The question is which pressure brings the density of Al2Cu (I4/mcm) to 4.519 g/cm³ within 0.010 g/cm³. It is answered by runs with optB86b-vdW in VASP. Results can be obtained at 0, 2.5, 5 and 7.5 GPa only.

The search begins at 0 GPa, which gives 4.413 g/cm³. So far the value is too low. It is known that pressure raises the density. This points to 5 GPa as the next setting. The result is 4.615 g/cm³. Joined by a straight line, the last two runs reach the target at about 2.6 GPa. So the next run is at 2.5 GPa, the nearest setting available. It gives 4.518 g/cm³. This lies within the tolerance. The search ends after three runs.